Using PBEsol in GPAW, we look for the biaxial strain in the (10-10) plane that gives NbCrSe2 (P-6m2) a volume per atom of 20.37 Å³, within 0.06 Å³. Only a discrete set of settings can be examined here, namely -2, -1, 0, +1 and +2 %.

A first calculation at +1 % yields 20.65 Å³.

It helps here to recall that stretching a crystal usually gives it more volume. The value obtained so far is too high, so the next run uses −1 %, on the side this indicates, and yields 20.05 Å³.

By a linear estimate from the two latest runs the target lies at about +0.1 %, so the next run is made at 0 %, the nearest setting available. It gives 20.34 Å³.

With this result inside the tolerance, the search is complete. It took three runs.